Which of 8 crystals that contain iridium has a density of 6.981 g/cm³, within 0.100 g/cm³? The density is calculated with PET-OMat-S in UPET, one candidate at a time. For all candidates the mean atomic mass is known in advance, as listed here.

\begin{tabular}{lr}
\hline
candidate & mean atomic mass (u) \\
\hline
AlIr2Si2 (P-3m1) & 93.52 \\
Al5Co2Ir3 (C2/m) & 82.94 \\
Co2NiIr (P4/mmm) & 92.19 \\
NiCu3Pt2Ir3 (P31m) & 135.13 \\
Ni3Cu3Ir2 (P2/c) & 93.89 \\
IrWO6 (P4/mmm) & 59.01 \\
Ga2IrRu (P4/mmm) & 108.18 \\
Co3IrRu3 (P3m1) & 96.03 \\
\hline
\end{tabular}

Earlier results for crystals that contain iridium show that those with a higher mean atomic mass mostly have a higher density. This guides the choice of candidates.

1. The calculation for Al5Co2Ir3, the first candidate, gives a density of 10.614 g/cm³.
2. This is too high, so a crystal with a lower mean atomic mass is taken next: IrWO6, whose mean atomic mass is 59.01 u. It gives 7.018 g/cm³.

This matches the target of 6.981 g/cm³ within the tolerance, so the search is complete.